Selecting from crystals of four elements by formation energy

Which of 13 crystals of four elements has a formation energy of -1.1995 eV/atom, within 0.1000 eV/atom? We calculate the formation energy one candidate at a time with PBE in VASP 6.6.1. Earlier work has given us the volume per atom for all candidates, shown in the following table.

| candidate | structure | volume per atom (Å³) |
|---|---|---|
| TiNbVN3 | Imm2 | 9.8 |
| MgAl2GeC | P3m1 | 15.7 |
| ZnFeNiAu | Pmm2 | 13.8 |
| SmYFe8B2 | P6/mmm | 13.1 |
| BeIn2P2S | P-6m2 | 23.3 |
| La2SnS2N2 | P-6m2 | 20.9 |
| ZrAlWC | P6_3mc | 15.1 |
| LuTiAl2O6 | P4/mmm | 9.7 |
| TbV6In4Ge2 | P6/mmm | 17.8 |
| RbLiTa2O6 | Amm2 | 13.1 |
| Fe2CoNiPd2 | Amm2 | 12.9 |
| HfNb2WO8 | Pmmm | 12.2 |
| Cu2PbAsP | P4mm | 21.4 |

Earlier results for crystals of four elements show that those with a larger volume per atom mostly have a higher formation energy. We use this to guide the choice. We start with La2SnS2N2, whose formation energy comes out as -0.7757 eV/atom. Since the result is above the target, we pick a crystal with a smaller volume per atom, namely MgAl2GeC (15.7 Å³). It gives 0.1457 eV/atom. The rule of thumb does not hold for MgAl2GeC, whose result moved away from the target. Other factors besides the volume per atom matter, so we carry on. With the result above the target, the next choice is TiNbVN3, which has a smaller volume per atom of 9.8 Å³. Its result is -1.2431 eV/atom. This crystal is the one we were looking for, and the search stops here.